In this exercise, we look for the share of In replaced by Y at which In2O3 (R-3c) has a density of 5.49 g/cm³, to within 0.10 g/cm³. The calculations use MACE-MPA-0 in MACE. The available runs cover 0, 25, 50, 75 and 100 %, and no other settings.

We start at 50 % and get 5.92 g/cm³. Too high so far. Since one run says nothing about the direction, we add a run at 25 %. It gives 6.42 g/cm³. The linear estimate from the last two runs is about 71 %. Of the available settings, 75 % is nearest. It gives 5.45 g/cm³. That is close enough to the target of 5.49 g/cm³, and we stop after three runs.

To keep track, every run mentioned above is listed here in the order in which it was made.

| share replaced (%) | density (g/cm³) |
|---|---|
| 50 | 5.92 |
| 25 | 6.42 |
| 75 | 5.45 |